## Target volume per atom within crystals of space group Pmm2: candidate search

Among 11 crystals of space group Pmm2, one with a volume per atom of 11.59 Å³ within 0.60 Å³ is searched for. Each candidate is calculated in turn with r2SCAN+rVV10 using VASP.

The mean atomic mass, already known for each candidate, is listed below.

```
candidate,mean atomic mass (u)
ScTaSn2O6,56
InBN2,38
Sr2ZrTiO6,41
GaBN2,27
MgCdSeS,62
NbW3Se8,106
HfMoN2,76
Si3GeC4,26
AlBN2,16
FeCoPI,68
AlGaSbAs,73
```

The choice is guided by a trend seen in earlier results for crystals of space group Pmm2: the mean atomic mass and the volume per atom mostly rise together. The search starts with FeCoPI, for which 18.57 Å³ is obtained. Since the value is too high, Sr2ZrTiO6 is calculated next for its lower mean atomic mass of 41 u. The result is 13.18 Å³. A linear estimate from the last two results places the target near a mean atomic mass of 33 u. The closest remaining candidate, InBN2 at 38 u, yields 12.31 Å³. This is too high, so a crystal with a lower mean atomic mass is taken next: GaBN2, with 27 u. It gives 11.13 Å³. This matches 11.59 Å³ within the tolerance, so the search is concluded with this crystal.